At which strain along [001] under uniaxial stress does the minimum direct gap of AgC2N3 (Cmcm) reach 4.42 eV, within 0.01 eV? To answer this, calculations with HSE06 in the unnamed plane-wave code are run at several settings. Before these calculations, the crystal structures had been relaxed with a different method, namely r2SCAN. The settings available for the runs are limited to -1, 0, +1 and +2 %.

The first run, at 0 %, gives 4.55 eV. Because the value exceeds the target and one point alone does not reveal the trend, we add a run at −1 %, which yields 4.58 eV. Turning back to the other side follows from the last step having gone the wrong way. At +2 % the result is 4.42 eV. This lies within the tolerance of the target, so the search ends here.